Out of 10 nitrogen-doped crystals that contain boron, we look for one with a substitution energy of 3.6 eV, within 0.1 eV, and compute the substitution energy one candidate at a time with r2SCAN in the unnamed code.

We know the change in volume per atom of every candidate from earlier calculations. The table shows them.

| candidate | crystal structure | defect | change in volume (%) |
|---|---|---|---|
| Sc3InB | Pm-3m | N-doped, cell of 35 atoms | −2.2 |
| LaRh3B | Pm-3m | N-doped, cell of 40 atoms | −0.2 |
| ThB2C | R-3m | N-doped, cell of 24 atoms | −1.3 |
| B13C2 | R-3m | N-doped, cell of 60 atoms | −0.6 |
| ScB2 | P6/mmm | N-doped, cell of 24 atoms | −1.9 |
| VB2 | P6/mmm | N-doped, cell of 24 atoms | 0.8 |
| AlMoB | Cmcm | N-doped, cell of 30 atoms | 1.4 |
| Ga3BSbP3 | Pmm2 | N-doped, cell of 32 atoms | −1.1 |
| BaGeB2O6 | R-3 | N-doped, cell of 40 atoms | 0.6 |
| Mo3B | Cmcm | N-doped, cell of 24 atoms | −0.8 |

Among nitrogen-doped crystals that contain boron, a larger change in volume per atom mostly goes with a higher substitution energy, judging by earlier results. That guides our choice here.

The first candidate is N-doped ScB2, which gives 0.7 eV.

Since we're below the target, we try N-doped B13C2, with its larger change in volume per atom of −0.6 %. It gives 0.3 eV.

The rule of thumb fails for N-doped B13C2, whose result moves away from the target. We note that change in volume per atom isn't all that counts and keep going. Since we're below the target, we try N-doped VB2, with its larger change in volume per atom of 0.8 %. It gives 3.6 eV.

That is the one we want, so we stop the search after three runs.